# Selection by density from crystals of space group Pm that contain selenium

This section searches 15 crystals of space group Pm that contain selenium for a density of 7.57 g/cm³ ± 0.10 g/cm³. Calculations use rVV10 in the unnamed code, one candidate at a time. The candidates and their known mean atomic mass:

```
candidate	mean atomic mass (u)
Nb4Te7Se	112.0
Ge2SeS	64.1
Pb4Te2SeS	149.4
W2Mo2Te7Se	127.6
Sn4Te2SeS	105.1
Hg3SnTe2Se2	141.7
SnPbSeS	109.2
Ge3SnSe2S2	69.8
PtMo3Te5Se3	113.2
Ge3SnTe2Se2	93.7
ReMoSeS3	76.2
ZrTiSe2S4	53.2
NbMoSeS3	60.7
MoSnSeS3	65.0
Ga4TeSe3	80.4
```

Among crystals of space group Pm that contain selenium, a higher mean atomic mass has mostly gone with a higher density in earlier results, and the search uses this.

Ge3SnSe2S2 is calculated first. Result: 4.73 g/cm³. The value is too low. W2Mo2Te7Se, whose mean atomic mass is higher at 127.6 u, is calculated next and gives 8.07 g/cm³. Linear estimate from the last two results: mean atomic mass ≈ 118.9 u. Nearest remaining candidate: PtMo3Te5Se3 (113.2 u), result 7.51 g/cm³. This is the crystal being searched for, and the search ends.